Tuning the volume per atom of Ge2SiN4 (P2_1/m) by biaxial strain in the (010) plane

The question is at which biaxial strain in the (010) plane the volume per atom of Ge2SiN4 (P2_1/m) comes to 11.959 Å³ to within 0.020 Å³. It is answered by calculations with PBE in GPAW 26.7.0. Only the settings -2.4, -1.6, -0.8 and 0 % are available for the calculations.

Starting at -1.6 %, the calculation yields 11.818 Å³.
The current result is too low. It is known that stretching a crystal usually gives it more volume, so the search moves to 0 %, where the value is 12.110 Å³.
On a linear estimate the target lies at about -0.83 %. Of the settings available, -0.8 % is nearest. It gives 11.962 Å³.
The value is within the tolerance, which ends the search after three runs.

The following table lists the runs in full, in the order in which they were done.

```json
[
  {"strain (%)": -1.6, "volume per atom (Å³)": 11.818},
  {"strain (%)": 0, "volume per atom (Å³)": 12.110},
  {"strain (%)": -0.8, "volume per atom (Å³)": 11.962}
]
```